I want the biaxial strain in the (100) plane at which the mean nearest-neighbour distance of Hf2SiGeO8 (I-4) reaches 1.7948 Å, within 0.0006 Å. I calculate it with PBE in VASP. I have no settings other than -2, -1, 0, +1 and +2 % to work with.

At −2 % the result is 1.7906 Å. The value so far is too low. Since stretching a crystal usually moves its atoms apart, I moved to −1 %, which gave 1.7944 Å. That meets the target of 1.7948 Å, and I end the search.